**Finding the biaxial strain in the (110) plane that gives BaLiTeF (P4/nmm) the wanted mean nearest-neighbour distance**

Our question is this: which biaxial strain in the (110) plane brings the mean nearest-neighbour distance of BaLiTeF (P4/nmm) to 2.6903 Å, to within 0.0010 Å? To find out, we run calculations with PBEsol in Quantum ESPRESSO. Only the settings -2.4, -1.6, -0.8 and 0 % can be used for the runs, so we have to pick from this list.

For a start, we try 0 %, which gives 2.7112 Å. The value so far is too high. Since stretching a crystal usually moves its atoms apart, the next run uses −1.6 %, and it gives 2.6972 Å. Following a straight line through the last two runs, the target should be at about −2.39 %. So we try −2.4 %, the nearest available setting, and get 2.6901 Å. Good, that lies within the tolerance of the target value. The search ends here.